The aim is to find the pressure at which BaSrZrHfO6 (P2/m) has a lattice parameter b of 4.131 Å, within 0.002 Å. Method: r2SCAN in the unnamed plane-wave code. The search is limited to 0, 2, 4, 6 and 8 GPa, as runs at other settings are not possible.

Starting at 4 GPa gives 4.152 Å. The value so far is too high. Since pressure usually shortens the lattice parameters, the next setting is 6 GPa. It gives 4.141 Å.

A straight line through the last two runs reaches the target at about 7.8 GPa. The nearest available setting is 8 GPa, which gives 4.131 Å. This meets the target of 4.131 Å within the tolerance, and the search ends after three runs.